Dependence of the mean nearest-neighbour distance of Pb5SeS4 (R-3m) on strain along [1-100] under uniaxial stress

This section determines the strain along [1-100] under uniaxial stress required for Pb5SeS4 (R-3m) to reach a mean nearest-neighbour distance of 3.0077 Å within 0.0004 Å. All runs were performed in VASP at the PBE level. Calculations are available only at -0.8, 0, +0.8 and +1.6 %.

The search was started at 0 %, where a value of 3.0162 Å was obtained. It is known that stretching a crystal usually moves its atoms apart. Because the current value is too high, -0.8 % was chosen next, and it yielded 3.0078 Å. The target of 3.0077 Å is thereby met within the tolerance, and the search was stopped.